### Setting the density of LiZnP (half-Heusler) through the share of Zn replaced by Cd

Calculations with PBE in VASP are used to find the share of Zn replaced by Cd that brings the density of LiZnP (half-Heusler) to 3.80 g/cm³, within 0.04 g/cm³. Calculations are available only at the following settings: 0, 25, 50, 75 and 100 %.

Starting at 100 %, the value comes out as 4.33 g/cm³.
Because the first setting lay at the limit of the range and the value came out too high, only one side is left to search. The run at 50 % gives 4.01 g/cm³.
By a linear estimate, the target lies at about 17 %. The next run uses the nearest available setting, 25 %, and gives 3.82 g/cm³.
The value falls inside the tolerance around the target, 3.80 g/cm³, and the search ends.